**The Fermi velocity of Pt (fcc) as a function of pressure**

The question considered here is the pressure at which Pt (fcc) attains a Fermi velocity of 4.47 ×10⁵ m/s, with a tolerance of 0.02 ×10⁵ m/s. Calculations with rev-vdW-DF2, carried out in CP2K 2026.2, are used to answer it. Calculations are available only at 0, 4, 8 and 16 GPa.

A first calculation at 0 GPa yields 4.13 ×10⁵ m/s. A value that is too low at the very edge of the range leaves only one direction open. Accordingly, 8 GPa is tried next, with a result of 4.30 ×10⁵ m/s. A straight line through the last two runs reaches the target at about 16.0 GPa. The nearest available setting lies at 16 GPa, where the result is 4.46 ×10⁵ m/s. This is within the tolerance of the target, and the search ends here.

A complete list of the runs, in the order in which they were made, is given in the table below.

| pressure (GPa) | mean Fermi velocity (×10⁵ m/s) |
|---|---|
| 0 | 4.13 |
| 8 | 4.30 |
| 16 | 4.46 |